## Biaxial strain in the (0001) plane needed for a target minimum direct gap in Sc3AlInN5 (R3m)

Task: find the biaxial strain in the (0001) plane at which the minimum direct gap of Sc3AlInN5 (R3m) reaches 1.65 eV, within 0.02 eV. Calculations with LDA in VASP. Runs are available only at 0, +1.2, +2.4 and +3.6 %.

Initial setting 0 %, result 1.51 eV. Result of the first run is below the target. That run already sat at the limit of the range, so the search can only move one way. +2.4 % gives 1.71 eV. Estimate by straight line: +1.7 %. Next run at +1.2 %: 1.61 eV. The two neighbouring settings +1.2 % and +2.4 % bracket the target of 1.65 eV, yet both results are outside the tolerance, so the search stops here. Nearest result: 1.61 eV, for +1.2 %. Linear estimate of where the target would be reached: +1.7 %.